Search among crystals that contain rubidium for a given band gap

This entry seeks a crystal with a band gap of 5.309 eV, within 0.300 eV, among 12 crystals that contain rubidium. Each candidate is calculated in turn with HSE06@PBE, using GPAW 26.7.0. The calculations start from structures relaxed beforehand with PBEsol.

The candidates and their known mean atomic masses are listed here.

| candidate | structure | mean atomic mass (u) |
|---|---|---|
| Rb2KNbO8 | I-42m | 36 |
| RbNaMgF4 | P4/mmm | 30 |
| Rb3Sb | P6_3/mmc | 95 |
| RbCdF3 | cubic perovskite | 51 |
| RbHfAgTe3 | P2_1/m | 126 |
| RbTlO | P4/nmm | 102 |
| Rb3LiI4 | Pm-3m | 96 |
| Rb2KNaS6 | Cm | 43 |
| Rb2Ge2I3Br3 | Cm | 94 |
| RbF | rock salt | 52 |
| CsRbSnF6 | P3m1 | 50 |
| CsRbPdCl6 | F-43m | 60 |

Within crystals that contain rubidium, earlier work shows that a smaller band gap is mostly found together with a higher mean atomic mass, and candidates are chosen accordingly.

Rb2Ge2I3Br3 is taken first. Its band gap is 0.785 eV.

The result falls short of the target. The next candidate is therefore Rb2KNaS6, whose mean atomic mass is lower at 43 u, and it yields 2.368 eV.

The value lies below the target, so RbNaMgF4, whose mean atomic mass of 30 u is lower, is calculated next, giving 7.212 eV.

From the last two results, a linear estimate suggests a mean atomic mass of about 35 u. The remaining candidate nearest to this is Rb2KNbO8 (36 u), giving 5.179 eV.

As the value meets the target of 5.309 eV within the tolerance, the search ends with this crystal.